At which strain along [001] under uniaxial stress does the band gap of Zr2NbAlO8 (I-4) reach 2.853 eV, within 0.005 eV? Calculations with PBE in SIESTA 5.4.2 are used to answer this. The structures used here are those obtained from a preceding relaxation with r2SCAN. Calculations are available at -3, -2, -1 and 0 % and at no other settings.

Starting at 0 % gives a value of 2.905 eV. The first run was placed at one end of the range of settings, and its result came out too high. Only settings on one side are left to try, so the search moves to −1 %, which gives 2.898 eV. The last step went in the right direction but not far enough, so the next run goes further, to −3 %. It gives 2.802 eV. According to a straight line through the two most recent results, the target lies at about −1.9 %. Since the nearest setting available is −2 %, the next run is made there and gives 2.853 eV. This lies within the tolerance of the target, and the search ends after four runs.